**The pressure at which SnS2 (Fd-3m) reaches a target effective hole mass**

We determine the pressure at which SnS2 (Fd-3m) has an effective hole mass of 0.760 mₑ. The tolerance is 0.005 mₑ. Calculations use PBEsol as implemented in Quantum ESPRESSO. Calculations are available only at 0, 1, 2 and 3 GPa.

Our first run uses 0 GPa and returns 0.798 mₑ. The opening run, at an extreme setting, returns too high a value. This leaves settings on one side only. With 2 GPa, the result is 0.728 mₑ. We draw a straight line through the last two results. It reaches the target at about 1.1 GPa. At 1 GPa, the nearest option, we obtain 0.759 mₑ. The target, 0.760 mₑ, is thus met within the tolerance. In total the search took three runs.